The task is to pick, from 10 crystals that contain tantalum, a crystal whose formation energy is −0.86 eV/atom, within 0.03 eV/atom. The formation energy is computed with PBE+D3(BJ) in GPAW, one candidate after another.

The table below lists the mean nearest-neighbour distance of each candidate, as known from earlier calculations.

```
candidate   structure  mean nearest-neighbour distance (Å)
Ta3NbS8          Pmm2                                 2.46
TaNbW2SeS7         Pm                                 2.44
YTaBr8             P2                                 2.55
TaInCl8            P2                                 2.34
TaSbCl8            P2                                 2.37
TaNbO4             Cm                                 2.03
TaNbW2S8         Pmm2                                 2.42
TaW3S8          P-6m2                                 2.42
Ta4Se7S          P3m1                                 2.57
TaAlSe4         P-6m2                                 2.58
```

In crystals that contain tantalum, the mean nearest-neighbour distance and formation energy have tended to move together in earlier results: a larger mean nearest-neighbour distance mostly means a higher formation energy. That guides the search. For the first calculation I took TaAlSe4. The result is −0.58 eV/atom. That is too high, so the next candidate should have a smaller mean nearest-neighbour distance: Ta3NbS8, with 2.46 Å. It gives −1.19 eV/atom. Drawing a straight line through the last two points, the target corresponds to a mean nearest-neighbour distance near 2.52 Å. The nearest remaining crystal is YTaBr8 (2.55 Å), which gives −1.51 eV/atom. The rule of thumb fails for YTaBr8, whose result is further off. The mean nearest-neighbour distance is only part of the picture, so the search continues. Since the result is too low, I moved to a crystal with a larger mean nearest-neighbour distance, namely Ta4Se7S (2.57 Å), which gives −0.86 eV/atom. That is within tolerance, so this crystal is the answer to the search.